Sought among 11 crystals that contain gallium: a minimum direct gap of 0.8 eV, within 0.1 eV. Candidates are calculated one at a time with MS2 in GPAW. Crystal structures relaxed with PBEsol before these calculations. Candidates and their known mean atomic mass:

```
candidate           mean atomic mass (u)
Y2GaN3 (P3m1)                      48.26
GaAlP2 (R3m)                       39.66
GaAlAs2 (P-4m2)                    61.64
Al2GaN3 (P3m1)                     27.62
GaInN2 (Pm)                        53.14
GaAlN2 (P-4m2)                     31.18
GaCuO2 (R-3m)                      41.32
Ga2O3 (R3m)                        37.49
Ga3InAs4 (P-4m2)                   77.96
Al2Ga2PN3 (Pm)                     33.30
Ga3InTl2P6 (P-4m2)                 76.55
```

Previous results for crystals that contain gallium mostly pair a higher mean atomic mass with a smaller minimum direct gap, and candidates are chosen accordingly.

For Y2GaN3, the first candidate, minimum direct gap is 1.4 eV. Above the target, so a higher mean atomic mass is tried next. GaInN2, at 53.14 u, gives 0.8 eV. This crystal is the one looked for, and the search ends here.